Which thickness of a film with (001) faces gives CaTe (rock salt) a band gap of 1.582 eV, within 0.008 eV? Calculations with PBEsol+D3(BJ) in VASP 6.6.1 will tell us. Just so it's clear where the structures come from, they had been relaxed with PBEsol beforehand, not with the method used for these values. Our options for the calculation are 9.4, 12.6, 15.7 and 18.9 Å. Any answer has to be one of these.

At 9.4 Å, the first calculation comes out at 1.649 eV. Look at where we started: an end of the range, and the value was already too high. Only one direction is left, so we go to 12.6 Å, which gives 1.579 eV. Close enough to 1.582 eV, and the search ends after two runs.